For Ga3As2P (Cm), a mean nearest-neighbour distance of 2.4274 Å is wanted, with a tolerance of 0.0006 Å. The strain along [010] under uniaxial stress is changed from run to run, and the mean nearest-neighbour distance is calculated each time with MACE-MPA-0 in MACE 0.3.16. It should be kept in mind that runs are possible at -2, -1, 0, +1 and +2 % and at no other settings.

At 0 %, the first run gives 2.4221 Å. So far the result is too low. It is known that stretching a crystal usually moves its atoms apart. Accordingly, +2 % is tried next, and 2.4276 Å is obtained. The target is therefore met within the tolerance, and the search ends here after two runs.